To find the share of Sb replaced by Bi at which the lattice parameter c of B4SbAsP2 (Pmm2) is 4.851 Å, within 0.003 Å, I ran a series of calculations with PET-OMAD-S in UPET 0.3.1. Runs are possible only at 0, 33.3, 66.7 and 100 %, so that is the set of settings to choose from.

I started at 33.3 % and got 4.808 Å. It was too low, and without a second point I had no idea which way to go, so I ran 100 % as well, giving 4.849 Å. Since this lies within the tolerance, the search was complete after two runs.